At which strain along [001] under uniaxial stress does the minimum direct gap of LiGaO2 (P4/mmm) come to 1.042 eV, within 0.030 eV? This is determined from PBE calculations carried out in VASP 6.6.1. Calculations can be carried out only at -3, -2, -1 and 0 %.

A first calculation at 0 % gives 0.832 eV.

The search began at an extreme of the available settings. The value obtained there was too low, which leaves only settings on one side. Of these, -1 % is taken next and gives 0.976 eV.

The value moved towards the target but not far enough. Continuing in the same direction, the run at -2 % gives 1.119 eV.

Between -2 % and -1 %, two neighbouring settings, the result passes through the target value of 1.042 eV, yet neither setting gives a result within the tolerance. -1 % is the closer of the two, with 0.976 eV. By linear interpolation, the target would be reached at about -1.5 %.